# Finding the biaxial strain in the (001) plane that gives Mg4VN4 (P-43m) its target strain normal to the plane

This part of the work searches over biaxial strain in the (001) plane for Mg4VN4 (P-43m) until its strain normal to the plane matches -0.782 % to within 0.100 %, using PBEsol calculations in VASP 6.6.1. Runs are only possible at -2.4, -1.2, +1.2 and +2.4 %.

We started at -2.4 % and got 1.483 %.

Our current value is too high, and a crystal that is stretched in a plane usually gets thinner across it. That tells us which side to search, so the next setting was -1.2 %, giving 0.736 %.

Drawing a straight line through the last two results puts the target near +1.2 %. We ran the closest available setting, +1.2 %, and got -0.720 %.

That is within the tolerance, so the search ends here after three runs.